Which pressure gives LaS (rock salt) a density of 6.040 g/cm³? A result within 0.020 g/cm³ counts as a hit. Runs are made with PBE+D4 in CP2K 2026.2. The runs are limited to 0, 2, 4 and 6 GPa.

We start at 0 GPa. The result is 5.704 g/cm³. The last result was too low. The next step follows from the fact that pressure raises the density. We therefore try 2 GPa. The run gives 5.829 g/cm³. A linear estimate from the last two runs points to about 5.4 GPa. We take the nearest setting, 6 GPa. The result is 6.054 g/cm³. The result agrees with 6.040 g/cm³ within the tolerance. The search ends after three runs.